The question addressed here was at which biaxial strain in the (10-10) plane the in-plane stress of Ta4Ru2C3N3 (P-62m) would equal 16.6 GPa to within 2.0 GPa. It was answered with PBE calculations in CP2K. The grid of settings comprised -3, -1.5, +1.5 and +3 % only.

At +1.5 %, the initial calculation yielded 9.4 GPa. The result was too low. It is known that more stretching needs more tensile stress. The search therefore moved to +3 %, and this run gave 17.3 GPa. With this result inside the tolerance, the search ended.